### Finding the biaxial strain in the (0001) plane that gives GaInAs2 (R3m) the wanted volume per atom

This memo tracks a search on GaInAs2 (R3m). The biaxial strain in the (0001) plane is varied until the volume per atom is 26.133 Å³ within 0.090 Å³. All runs use PBE in VASP 6.6.1. Results can be obtained only for -4.5, -3, -1.5 and 0 %.

We begin at 0 % and get 26.697 Å³. Current result: too high. From physics, stretching a crystal usually gives it more volume. So the search moves to -3 %. Result: 25.525 Å³. By a straight line through the last two results, the target lies at about -1.4 %. Closest setting: -1.5 %. It gives 26.105 Å³. This falls within the tolerance, and the search is done.

Run log, in chronological order:

| strain (%) | volume per atom (Å³) |
|---|---|
| 0 | 26.697 |
| -3 | 25.525 |
| -1.5 | 26.105 |